## Searching crystals of space group P2/m for a wanted density

This entry follows a search through 16 crystals of space group P2/m for a density of 3.101 g/cm³, within 0.200 g/cm³. Each candidate is calculated in turn with r2SCAN, using VASP 6.6.1.

The table below gives the known mean atomic mass of each candidate.

\begin{tabular}{lr}
\hline
candidate & mean atomic mass (u) \\
\hline
Al6Cu2Rh & 44 \\
Y4AsClO4 & 53 \\
Hf3WO8 & 71 \\
Al7Co3Ni2Pt2 & 62 \\
Al8CoNi4Ag & 44 \\
Ti3Ta2NbC6 & 56 \\
Sc2AlGaN4 & 30 \\
Ti6CN5 & 31 \\
Ta5Nb & 166 \\
Sc3AlIn2N6 & 40 \\
SiP2C & 26 \\
HfCd4SnO8 & 62 \\
Nb2O5 & 38 \\
CaZn2N2 & 40 \\
CoCuAu2Sn4 & 124 \\
AlAg & 67 \\
\hline
\end{tabular}

The choice is guided by earlier results for crystals of space group P2/m, where the density is mostly higher when the mean atomic mass is higher.

We start with HfCd4SnO8, which gives 8.059 g/cm³. Since that is too high, we pick SiP2C, whose mean atomic mass is lower at 26 u. Its result is 3.062 g/cm³. This crystal is the one we were after, and the search ends.